Which of 11 crystals with the Heusler structure that contain germanium has a lattice parameter a of 5.7249 Å, within 0.0300 Å? The lattice parameter a is determined for one candidate at a time with VASP using PBE. For all candidates the mean atomic mass is available in advance, as the following table shows.

```
candidate  mean atomic mass (u)
MnRu2Ge                   82.43
LiPd2Ge                   73.10
Ni2RuGe                   72.77
MnNi2Ge                   61.24
ZnAg2Ge                   88.44
MnRh2Ge                   83.35
LiAg2Ge                   73.83
Ru2SiGe                   75.71
CdAg2Ge                  100.19
Zr2TiGe                   75.74
AlNi2Ge                   54.25
```

Since earlier results for crystals with the Heusler structure that contain germanium show that those with a higher mean atomic mass mostly have a larger lattice parameter a, the mean atomic mass of each candidate offered a guide to where its lattice parameter a would lie. Zr2TiGe is taken as the first candidate and yields 4.7706 Å. The value lies below the target, which points to a candidate whose mean atomic mass is higher. For CdAg2Ge, with 100.19 u, the result is 6.7663 Å. The linear estimate points to a mean atomic mass of about 87.43 u, and among the crystals still available ZnAg2Ge, at 88.44 u, lies closest. It gives 6.5585 Å. The value lies above the target, which points to a candidate whose mean atomic mass is lower. For MnRu2Ge, with 82.43 u, the result is 6.0001 Å. In this case the search was unsuccessful. Its guiding rule and the data gathered indicate that the wanted crystal would have a mean atomic mass between 75.74 u and 82.43 u. Because no untested candidate lies within that interval, the search stopped at this point, with MnRu2Ge's value of 6.0001 Å as the nearest result.